## Crystals of the Cu3Au type that contain nickel: search for a set shear modulus

This search looked for a crystal among 12 crystals of the Cu3Au type that contain nickel whose shear modulus came to 33 GPa within 3 GPa, calculating each candidate in turn with r2SCAN in VASP. Values of the formation energy, taken from earlier calculations, were available for all candidates and are listed below.

```
candidate,formation energy (eV/atom)
Cd3Ni,0.1001
FeNi3,-0.1265
NiCu3,0.0251
Ni3Sb,-0.1079
TiNi3,-0.4532
Ni3Sn,-0.1515
Ni3Ge,-0.2557
Ni3Si,-0.4424
MnNi3,-0.2117
CoNi3,0.0180
Mg3Ni,0.0369
Ni3Ru,0.1995
```

Since earlier results for crystals of the Cu3Au type that contain nickel had mostly paired a higher formation energy with a lower shear modulus, this relation was used to pick the next candidate. The first candidate was MnNi3, with a shear modulus of 97 GPa. The value lay above the target. Cd3Ni, with a higher formation energy of 0.1001 eV/atom, was calculated next and gave 29 GPa. The linear estimate from the last two results pointed to a formation energy of about 0.0818 eV/atom, and Mg3Ni, whose formation energy was 0.0369 eV/atom, came closest of the remaining crystals. It gave 32 GPa. With this result, the crystal that had been sought was found after three runs.